The aim here is to find, among 9 crystals that contain barium, one with a density of 6.180 g/cm³ to within 0.060 g/cm³. Each candidate is calculated in turn using rigid-ion Morse in LAMMPS. We already know the mean atomic mass of each candidate, collected in the table below.

| candidate | mean atomic mass (u) |
|---|---|
| BaSi3GeO9 (P-6c2) | 31.30 |
| Ba2ZrGeO6 (P4/mmm) | 53.45 |
| BaCaZr2O6 (Fm-3m) | 45.59 |
| BaCa2Ti3O9 (Cmmm) | 33.67 |
| BaGe2O5 (P-1) | 45.32 |
| Ba3ZrTi2O9 (Cmmm) | 49.53 |
| BaSrO2 (R-3m) | 64.24 |
| Ba3Zr2TiO9 (P-3m1) | 52.42 |
| BaTi2SnO7 (Imma) | 42.16 |

Among crystals that contain barium, earlier results indicate that the mean atomic mass and the density tend to rise together. This is used to guide the choice.

1. Starting with BaCaZr2O6, the calculation gives 5.250 g/cm³.
2. The last result is too low, which points to a crystal with a higher mean atomic mass. For Ba2ZrGeO6, with 53.45 u, we get 6.590 g/cm³.
3. A linear estimate through the two most recent results gives a mean atomic mass of about 51.05 u. Of the candidates still available, Ba3Zr2TiO9 lies nearest at 52.42 u, and its result is 6.190 g/cm³.

It therefore matches the target of 6.180 g/cm³, and the search is complete.